From a set of 11 crystals of three elements, a crystal with a minimum direct gap of 1.06 eV, allowing a deviation of 0.08 eV, is to be found. Each candidate is calculated individually in GPAW with local orbitals at the LDA level. These calculations were performed on structures that had already been relaxed at the r2SCAN+D3(BJ) level. The following table gives the known mean atomic mass of every candidate.

| candidate | mean atomic mass (u) |
|---|---|
| Ga3In5Se8 (P3m1) | 88.44 |
| Al2SeS (Cm) | 41.25 |
| In2SeS (Cm) | 85.17 |
| WSeS (P-3m1) | 98.29 |
| SrPbBr4 (P4/nmm) | 102.41 |
| Hf2Se3S (Pm) | 104.33 |
| TeH2O3 (P1) | 29.60 |
| WMoSe4 (Pmmn) | 99.28 |
| SnPbI6 (R3) | 135.91 |
| Mo4Se7S (P3m1) | 80.72 |
| Ga2SeS (Cm) | 62.62 |

For crystals of three elements, it is known from earlier results that a higher mean atomic mass is mostly accompanied by a smaller minimum direct gap. This trend is used to select the next candidate.

As the first candidate, Ga3In5Se8 is calculated, and its minimum direct gap comes out as 0.20 eV.

The last result falls short of the target. A candidate with a lower mean atomic mass is therefore calculated: Ga2SeS (62.62 u), which yields 1.56 eV.

A linear estimate from the last two results places the target near a mean atomic mass of 72.11 u. The closest remaining candidate is Mo4Se7S, at 80.72 u, which yields 0.91 eV.

The search was ended at this stage. According to the guiding rule and the values computed so far, a mean atomic mass between 62.62 u and 80.72 u would be required. None of the untried candidates has a mean atomic mass in that range. The closest value, 0.91 eV, was obtained for Mo4Se7S.